This workflow looks for the biaxial strain in the (001) plane that brings the band gap of Si5GeN8 (I-4) to 3.406 eV, with a tolerance of 0.010 eV. The calculations use LDA in VASP 6.6.1. The crystal structures used here were relaxed beforehand with PBEsol. No run can be made at settings other than 0, +1, +2 and +3 %.

Starting at 0 %, the calculation returns 3.536 eV.

With the first run at the edge of the available settings already too high, the search can only continue in one direction. It proceeds to +2 %, where the result is 3.411 eV. The search is complete after two runs, because this value is within the tolerance.